Which share of O replaced by Se gives LiNbO2 (P6_3/mmc) a lattice parameter c of 10.78 Å, within 0.05 Å? Runs with r2SCAN in the unnamed code settle it. The available settings are 0, 2.78, 6.25 and 25 %, and no others can be run.

First run: 0 %, result 10.44 Å. Starting at the extreme setting left a value that is too low. Every remaining setting lies on one side. The next run uses 2.78 % and gives 10.55 Å. A straight line through the two latest runs points to about 8.6 %. The run at 6.25 %, closest to it, gives 10.81 Å. This meets the target of 10.78 Å within the tolerance, and the search ends after three runs.